### Controlling the film height of WMoTe4 (single layer) with the biaxial strain in its plane: a worked exercise

The task is to find the biaxial strain in its plane that brings the film height of WMoTe4 (single layer) to 4.136 Å, within 0.006 Å. Each run is a calculation with SevenNet-l3i5 in SevenNet. The allowed settings are -1.5, -0.75, 0, +0.75 and +1.5 %, and no others.

Step 1: run at 0 %. The value is 4.161 Å. The value exceeds the target. We do not yet know the direction of change, so a second run is made at -1.5 %. The result is 4.228 Å. We draw a straight line through the last two results. It meets the target near +0.56 %. We run at +0.75 %, the closest setting, and get 4.133 Å. The tolerance is met. The search took three runs.